**The share of Ca replaced by Cd at which CaCN2 (R-3m) reaches the wanted band gap**

We looked for the share of Ca replaced by Cd that brings the band gap of CaCN2 (R-3m) to 2.920 eV, with a tolerance of 0.060 eV, using r2SCAN in VASP. The structures we used were relaxed beforehand with a different method, PBEsol. The runs were limited to 0, 33.3, 66.7 and 100 %, so no other settings were available to us.

The first run, at 100 %, gives 2.796 eV. The value from the first run, at the extreme setting, was too low. With only one direction left to go, we moved on to 33.3 %. This run gave 3.433 eV. The runs at 33.3 % and 100 % enclose the target. At 66.7 %, between them, the result is 3.092 eV. We could not find a setting that hits 2.920 eV within the tolerance. It sits between the results of the neighbouring settings 66.7 % and 100 %. Of these, 100 % comes closest with 2.796 eV. Drawing a straight line between them suggests the target would be reached at about 86 %.